This section traces a search for the pressure at which the volume per atom of Pd (fcc) equals 14.61 Å³, within 0.02 Å³, based on MEAM calculations performed in LAMMPS 22 Jul 2025. No settings other than 0, 1.5, 3 and 6 GPa were considered in the runs.

Starting at 0 GPa, the result is 14.71 Å³. The current value is too high, and the physics offers a clear guide here: pressure lowers the volume per atom. Following this, the search turns to 3 GPa, where the value is 14.49 Å³. The last two runs, joined by a straight line, point to roughly 1.4 GPa. At 1.5 GPa, the closest setting available, the value is 14.60 Å³. With the result now inside the tolerance, the search ends. It required three runs in all.

For reference, all of these runs are collected in the following table in the order they were made.

\begin{tabular}{lr}
\hline
pressure (GPa) & volume per atom (Å³) \\
\hline
0 & 14.71 \\
3 & 14.49 \\
1.5 & 14.60 \\
\hline
\end{tabular}